## Which of the crystals of space group R-3m comes closest to the wanted density

The search concerns 13 crystals of space group R-3m. The aim is to find one with a density of 10.6 g/cm³ ± 0.4 g/cm³, calculating the candidates one at a time with PBE in VASP.

Listed below is the mean atomic mass, already available, for each candidate.

```
candidate  mean atomic mass (u)
Rb                         85.5
TiSb2N3                    55.6
NaH3                        6.5
LuAg3O3                    78.1
Se2O                       58.0
DyBe                       85.8
Tb2GeO                    101.6
AlGa3N2                    44.0
Sb2As3                     93.7
InB3                       36.8
KCa                        39.6
MgCdTe3                   103.9
Ag2Ir                     136.0
```

Among crystals of space group R-3m, a higher mean atomic mass has mostly gone with a higher density in earlier results. The choice of candidates follows this.

For the first candidate, Rb, the calculated density is 1.5 g/cm³.

A value below the target calls for a higher mean atomic mass. The choice is Ag2Ir, whose mean atomic mass is 136.0 u, and its result is 13.8 g/cm³.

By a linear estimate from the last two results, the target corresponds to a mean atomic mass near 122.9 u. MgCdTe3, with 103.9 u, is the closest remaining candidate and gives 4.8 g/cm³.

No crystal was found. The mean atomic mass sought lies between 103.9 u and 136.0 u, according to the results obtained and the rule that directed the search. There is no untried candidate within these bounds. Of the crystals computed in three runs, Ag2Ir came closest, with 13.8 g/cm³.